## TiSn3Se8 (P-3m1): setting the uniaxial stress by strain along [1-100] under uniaxial stress

The task: find the strain along [1-100] under uniaxial stress at which the uniaxial stress of TiSn3Se8 (P-3m1) comes to -1.906 GPa, within 0.200 GPa. The runs use PBE+D3(BJ) in VASP. The choice of settings is fixed. Calculations can be done at -2, -1, +1 and +2 %, and at no other values.

First try: -1 %. This gives -0.963 GPa.

Here the result is too high. It is known that more stretching needs more tensile stress. Following this, we try -2 %. It yields -1.915 GPa.

This is within the tolerance. The search ends.

Exactly -1.906 GPa lies at about -1.99 %, interpolated between runs.